## Tuning the lattice parameter a of PbTe (rock salt) by share of Pb replaced by Sn

Calculations with PBEsol in VASP 6.6.1 are used to find the share of Pb replaced by Sn that gives PbTe (rock salt) a lattice parameter a of 6.383 Å, with a tolerance of 0.008 Å. Runs are available at 0, 25, 50, 75 and 100 % and at no intermediate or further settings.

Starting at 50 %, the calculated value is 6.364 Å. The result is too low. A second run at 100 % is needed to see the direction of the change and gives 6.280 Å.

The last step went in the wrong direction, so the next run is at 25 %, on the other side. It gives 6.405 Å. No available setting meets the target. The neighbouring settings 25 % and 50 % give results on either side of 6.383 Å, both outside the tolerance. 50 % comes closest with 6.364 Å, and linear interpolation places the target at about 38 %.